Lattice parameter a of HfO2 (P4_2/nmc) as a function of share of Hf replaced by Ti, and where it meets the target

At what share of Hf replaced by Ti does the lattice parameter a of HfO2 (P4_2/nmc) come to 3.5786 Å, within 0.0100 Å? The runs below, done with PBE+U in the unnamed plane-wave code, answer this. I should say that runs are possible at 0, 25, 50, 75 and 100 % and at nothing in between.

I started at 50 %, which gave 3.5296 Å. This is below the target, but a single run doesn't show which way to move. A second run at 0 % gave 3.6045 Å. A linear estimate from the last two runs gives about 17 %. The next run was therefore at 25 %, the nearest available setting, with a result of 3.5739 Å. That meets the target within the tolerance, so there was no need to go further. In all, the search used three runs.